We want to find the biaxial strain in the (100) plane at which CoNiRu (Cm) has a mean nearest-neighbour distance of 2.4624 Å, to within 0.0020 Å. The calculations are done with PBEsol in VASP. In this protocol, the allowed settings are fixed to -1.2, 0, +1.2 and +2.4 %. Intermediate settings cannot be run.

The starting point is +2.4 %, with a result of 2.4978 Å.

Known from physics: stretching a crystal usually moves its atoms apart. With the current value too high, the search moves to +1.2 % and obtains 2.4966 Å.

Right direction, not far enough. A run at 0 % gives 2.4836 Å.

From a linear estimate through the two most recent runs, the target should lie at about -2.0 %. The next run is at -1.2 %, the nearest available setting, and gives 2.4637 Å.

That is close enough to the target, and no further run is needed.

The following table summarises the runs in the sequence in which they were performed.

```
strain (%)  mean nearest-neighbour distance (Å)
2.4                                      2.4978
1.2                                      2.4966
0                                        2.4836
-1.2                                     2.4637
```